The task is to set the share of In replaced by Ga so that the bulk modulus of InSb (zinc blende) is 46.28 GPa, give or take 0.40 GPa. We use LDA calculations in VASP 6.6.1. Only the following settings are possible for the runs: 0, 25, 50, 75 and 100 %.

At 100 %, the first run gives 54.62 GPa. The search started at one end of the range, and the result was too high. That leaves only the settings on one side. I chose 50 % for the next run. The result was 50.38 GPa. We draw a straight line through the last two results. It meets the target at about 2 %. So we run at 0 %, the closest available setting, and get 46.45 GPa. This is within the tolerance, and the search is finished.